For GaAl3As4 (P-43m), the biaxial strain in the (111) plane that brings the minimum direct gap to 1.62 eV within 0.02 eV was sought through calculations with r2SCAN in GPAW 26.7.0. The settings available for the runs are limited to -2.25, -1.5, -0.75 and 0 %.

At 0 %, the first calculation yielded 1.69 eV. With the first run placed at the end of the range and its value found to be too high, the settings on one side were excluded. The calculation at -0.75 % followed and gave 1.67 eV. According to a straight line through the two latest results, the target lies at about -2.62 %. At -2.25 %, the nearest possible setting, 1.50 eV was obtained. A linear estimate from the last two runs places the target near -1.19 %. The run was made at -1.5 %, the closest setting available, and gave 1.59 eV. Between -1.5 % and -0.75 %, two neighbouring settings, the target of 1.62 eV is passed, but neither result lies within the tolerance. The nearer one belongs to -1.5 % and amounts to 1.59 eV. On a straight line between the two, the target would be reached at about -1.22 %.